At what strain along [100] under uniaxial stress does the density of FeRuSb2O6 (Cm) come to 6.383 g/cm³, within 0.004 g/cm³? Calculations with PBEsol in VASP answer this. Results are available solely for -4.5, -3, -1.5 and 0 %.

The first run, at -1.5 %, gives 6.414 g/cm³. It is known that stretching a crystal usually lowers its density. As the value obtained so far is too high, 0 % is chosen next and yields 6.385 g/cm³. The result matches the target of 6.383 g/cm³ within the tolerance, so the search ends after two runs.